Among 11 crystals of space group Amm2, we look for a density of 4.24 g/cm³ within 0.20 g/cm³. Candidates are run one after another, with r2SCAN in VASP. The mean atomic mass of each candidate is already known:

```
candidate     mean atomic mass (u)
ZnCd3Te2Se2                  102.0
La2Hg3Pt3                    183.1
TiNbAl4                       41.5
Hf3Nb5N8                      69.5
TaNb4CN4                      62.1
ZrNbAg2                      100.0
ZrHfTiAlN                     71.7
Zr3HfS8                       59.1
BaCaHf2O6                     63.0
Zn3CdO4                       46.6
Ti3Al2Ni2Cu3                  50.6
```

Earlier results for crystals of space group Amm2 show that a higher mean atomic mass mostly goes with a higher density. This guides the choice.

1. The search begins with ZrNbAg2. The result is 8.94 g/cm³.
2. Too high. Next is TiNbAl4, whose mean atomic mass is lower, at 41.5 u. The result is 4.35 g/cm³.

This crystal is the one we were looking for.